# Which of the crystals of space group Ibam reaches a given lattice parameter c

Using PET-MAD-S 1.6+D3(BJ) in UPET, we work through 9 crystals of space group Ibam, one at a time, in search of a lattice parameter c of 5.8263 Å within 0.0600 Å.

Each candidate comes with a known mean atomic mass, collected in the table below.

```
candidate,mean atomic mass (u)
SiS2,30.7
SiSe2,62.0
Ba2ZnSb2,116.7
Sr2SeCl2,65.0
Ba2ZnBi2,151.6
Ba2ZnAs2,98.0
GeSe2,76.9
BeBr2,56.3
SnSe2,92.2
```

Earlier results establish a rule that holds for crystals of space group Ibam: the mean atomic mass and the lattice parameter c mostly rise together. This rule steers the search. We calculate SiS2 first and obtain 5.5094 Å. The value falls short of the target, so we move to BeBr2, whose mean atomic mass of 56.3 u is higher. It gives 5.5374 Å. The result is too low. A higher mean atomic mass points to Sr2SeCl2, with 65.0 u, and the calculation gives 8.2131 Å. Drawing a straight line through the two latest results, we expect the target at a mean atomic mass of about 57.2 u. We take SiSe2, at 62.0 u the closest left, and obtain 5.8287 Å. This crystal meets the target of 5.8263 Å, and the search stops.